Finding the pressure that gives Se2C (Pnma) the wanted minimum direct gap

At which pressure does the minimum direct gap of Se2C (Pnma) reach 2.910 eV, within 0.100 eV? We answer this with GLLB-SC calculations in GPAW. We take the structures from an earlier relaxation with HSE06+D3. We can run the calculations only at 0, 2, 4 and 8 GPa.

We start at 0 GPa and get 3.926 eV. Our first run sits at an extreme setting, and its value comes out too high. Only settings on one side remain, so we try 2 GPa next, which gives 2.914 eV. That is within the tolerance, so no further runs are needed.